Search among 12 crystals that contain arsenic for a band gap of 1.20 eV (tolerance 0.07 eV). Each candidate run separately, r2SCAN in VASP 6.6.1. Crystal structures were relaxed with PBE before these calculations.

Known mean atomic mass for all candidates:

```
candidate           mean atomic mass (u)
Al2Ga2InAsP4 (Cm)                   50.7
Mg8As4BrCl3 (R-3m)                  42.5
Mg3Hg3As2P (P-6)                    95.1
AlGaIn2AsP3 (R3m)                   61.8
Al3Ga3AsP5 (Pmm2)                   43.3
AlGa3AsN3 (P3m1)                    44.1
AlIn2Sb2As (P3m1)                   95.8
KAs4IO6 (P6/mmm)                    46.8
KHfAsCl2 (P-6m2)                    72.7
Ga3As2N (Imm2)                      62.2
AlGaIn2As4 (P3m1)                   78.3
Ga2AsP (Pmn2_1)                     61.3
```

Previous results for crystals that contain arsenic: higher mean atomic mass, mostly smaller band gap. Used to order the candidates.

1. AlGaIn2AsP3 first. Result 0.65 eV.
2. Below target, so lower mean atomic mass next: Al2Ga2InAsP4, mean atomic mass 50.7 u, gives 1.85 eV.
3. Linear estimate: mean atomic mass about 56.7 u. Closest remaining candidate Ga2AsP (61.3 u): 1.25 eV.

Accepted as the crystal looked for. Total: three runs.